## Determination of the biaxial strain in the plane normal to [001] at which Fe (hcp) attains a specified shortest interatomic distance

For Fe (hcp), runs with PBEsol in the unnamed plane-wave code were used to locate the biaxial strain in the plane normal to [001] that gives a shortest interatomic distance of 2.373 Å ± 0.001 Å. Calculations are available only at the following settings: -2.28, 0, +3.56 and +3.74 %.

Starting at 0 %, the value obtained is 2.379 Å.
As stretching a crystal usually moves its atoms apart, and the value obtained so far was too high, the search continued with -2.28 %. The result was 2.374 Å.
This is within the tolerance, and the search ends here.